In this example we search 13 crystals of space group C2 for a formation energy of −2.1303 eV/atom, allowing 0.1000 eV/atom, and we calculate the formation energy of one candidate at a time with SevenNet-l3i5 in SevenNet.

Before starting, we list the mean nearest-neighbour distance of each candidate, which is known from earlier calculations.

```
candidate,mean nearest-neighbour distance (Å)
LaYNb2O8,1.9879
Si2TeS3,2.2149
Ga2CuAgTe2S2,2.4515
Zr2HfTiN4,2.2359
HfSi5Ge6,2.4276
Si3Ge2SnN8,1.7831
Cu2As2O7,1.7540
In2Cu2SeS3,2.3825
Sc2TaNbO8,1.9521
Li4AlGa2InO8,1.8820
HfSiO4,1.7579
Ga2In3As5,2.5527
Zr2HfTiS6O2,2.2168
```

Within crystals of space group C2, earlier results show that a higher formation energy is mostly found together with a larger mean nearest-neighbour distance, and we let this guide the choice.

For the first candidate, Si2TeS3, the formation energy comes to −0.4679 eV/atom. Since the result is too high, HfSiO4 comes next. Its mean nearest-neighbour distance of 1.7579 Å is smaller. The calculation gives −3.0086 eV/atom. A linear estimate from the last two results places the target near a mean nearest-neighbour distance of 1.9159 Å. Among those left, Li4AlGa2InO8 comes closest with 1.8820 Å, and the calculation gives −2.1019 eV/atom. That falls within the tolerance, so the search ends here with this crystal after three runs.